# Worked example: the strain along [110] under uniaxial stress at which BaZrO3 (cubic perovskite) reaches a given minimum direct gap

For BaZrO3 (cubic perovskite) we seek the strain along [110] under uniaxial stress that brings its minimum direct gap to 5.079 eV, allowing a tolerance of 0.010 eV. The calculations are run with HSE06@PBE in GPAW 26.7.0. All geometries were taken from earlier relaxations with PBEsol. We are restricted to the settings -2.4, -1.6, -0.8 and 0 %, since runs are possible at these and at no others.

Starting at 0 %, the result is 5.296 eV. The opening run, at an extreme setting, gave too high a value. That leaves settings on a single side. Next is -0.8 %, with a result of 5.231 eV. A straight line through the last two runs reaches the target at about -2.67 %. The nearest available setting is -2.4 %, which gives 5.084 eV. This lies within the tolerance, so we are finished after three runs.